### Locating a desired maximum zone-centre phonon frequency without LO shift among crystals that contain phosphorus

We screened 11 crystals that contain phosphorus for a maximum zone-centre phonon frequency without LO shift of 268 cm⁻¹, within 30 cm⁻¹, by calculating one candidate at a time with SevenNet-0 in SevenNet. Values of the volume per atom from earlier calculations were available for all candidates and are given below.

```
candidate  structure  volume per atom (Å³)
Bi4PIO4         C2/m                 19.78
Ca2SbPSe6      Fm-3m                 27.04
K3Ag3P2         Pmmm                 36.16
GaPO4            I-4                 15.73
In6PN5            Cm                 17.58
Ca3BiPO8         R3m                 14.27
BaNbMnP2       I-4m2                 20.58
Ga4P3F3           Cm                 17.87
Nb4P3C          Pmmm                 15.14
Pb2P2O7        Fd-3m                 11.64
AsPO4           Cmcm                 12.68
```

The selection relied on a trend observed earlier for crystals that contain phosphorus: where the volume per atom was larger, the maximum zone-centre phonon frequency without LO shift was mostly lower.

For In6PN5, calculated first, the maximum zone-centre phonon frequency without LO shift came out as 471 cm⁻¹.

As the result was too high, BaNbMnP2 followed, with a larger volume per atom of 20.58 Å³. It gave 332 cm⁻¹.

The value lay above the target, and the search moved to a larger volume per atom. The candidate Ca2SbPSe6, with a volume per atom of 27.04 Å³, gave 253 cm⁻¹.

The search among crystals ended here, as this candidate matched the target within the tolerance.